Among 10 films with (11-20) faces that contain nitrogen, we look for one with an electron affinity of 4.72 eV, to within 0.10 eV. Each candidate is calculated in turn with PBE, using Quantum ESPRESSO.

From earlier calculations we already know the band gap of every candidate. They are collected here.

| candidate | crystal structure | film | band gap (eV) |
|---|---|---|---|
| LaCuNCl(11-20) | R3m | 8.0 Å | 1.7 |
| Ga2In2SbAsN2(11-20) | – | 7 Å, Sb at the surface | 0.2 |
| YScAlN3(11-20) | P3m1 | 9.6 Å | 1.1 |
| Al3B3AsN5(11-20) | – | 9 Å, As at the surface | 1.5 |
| AlGaAsN(11-20) | R3m | 5.4 Å | 0.3 |
| Ga2AsN(11-20) | P3m1 | 7.3 Å | 0.6 |
| ScAlInN3(11-20) | P3m1 | 6.3 Å | 0.2 |
| Al3GaPN3(11-20) | P3m1 | 6.6 Å | 1.5 |
| AlB3N4(11-20) | P3m1 | 4.1 Å | 1.7 |
| AlGaPN(11-20) | P3m1 | 10.6 Å | 0.4 |

For films with (11-20) faces that contain nitrogen, earlier results suggest that where the band gap is larger, the electron affinity is mostly smaller. That points us toward the next candidate.

The first candidate is Al3GaPN3(11-20), and its electron affinity comes out as 3.47 eV.

Too low. The next candidate, Ga2AsN(11-20), has a smaller band gap of 0.6 eV and gives 4.41 eV.

A straight line through the last two results puts the target at a band gap of about 0.3 eV. Of the remaining candidates, AlGaAsN(11-20) comes nearest (0.3 eV), and it gives 4.72 eV.

That matches the target of 4.72 eV, so this crystal is the one sought.